Target: a density of 7.89 g/cm³, within 0.30 g/cm³. Candidates: 16 crystals that contain titanium. Method: PET-OMat-S in UPET 0.3.1, one candidate per run. The candidates and their known mean atomic masses:

| candidate | mean atomic mass (u) |
|---|---|
| Ti2NbCN2 (I4/mmm) | 38.11 |
| TiCoSi (Pnma) | 44.96 |
| TiTaNb2C2 (P3m1) | 73.11 |
| NaLiTiCoO4 (Cm) | 25.09 |
| MgTiCu2O4 (P-6m2) | 32.91 |
| TiNb2CoCu6 (P4mm) | 67.39 |
| TiNb2N3 (P4/mmm) | 45.95 |
| TiZnNi2 (Pmmm) | 57.66 |
| HfTiTa2Nb2C6 (P3m1) | 70.51 |
| TiVSi4 (Amm2) | 35.19 |
| TiCoNiSi6 (P3m1) | 37.11 |
| TiCuRuW (P4mm) | 99.08 |
| LiLaTi2O6 (I-42m) | 33.76 |
| ZrHfTi2Cr8 (P3m1) | 65.12 |
| TiAl4 (Immm) | 31.16 |
| TiNi4Ge3 (Im-3m) | 62.57 |

Earlier results for crystals that contain titanium show that those with a higher mean atomic mass mostly have a higher density. This guides the choice of candidates. First, TiNb2N3 is calculated. Result: 7.18 g/cm³. The result falls short of the target. Next comes TiZnNi2, whose mean atomic mass is higher at 57.66 u. Result: 7.48 g/cm³. Fitting a straight line to the last two points places the target near a mean atomic mass of 73.66 u. TiTaNb2C2, with 73.11 u, is nearest among those left and yields 8.71 g/cm³. Linear estimate from the last two results: a mean atomic mass of about 62.81 u. The closest remaining candidate is TiNi4Ge3, at 62.57 u. Result: 8.03 g/cm³. This crystal is the one sought, and the search stops after four runs.